Adjusting the strain along [100] under uniaxial stress to obtain a chosen transverse strain for MgSiN2 (Pna2_1)

The question addressed by these PET-OMat-S calculations in UPET 0.3.1 is at which strain along [100] under uniaxial stress the transverse strain of MgSiN2 (Pna2_1) equals 0.493 %, within a tolerance of 0.050 %. Only the settings -2, -1, +1 and +2 % were available for the runs.

We start at -1 %, where the calculation yields 0.255 %. At this point the result is too low. It is known that a crystal that is stretched in one direction usually shrinks across it. This points the search toward -2 %, where the value is 0.511 %. That value is close enough to the target of 0.493 %, and no further runs are needed. Between the runs, the value would equal 0.493 % exactly at roughly -1.93 %, by interpolation.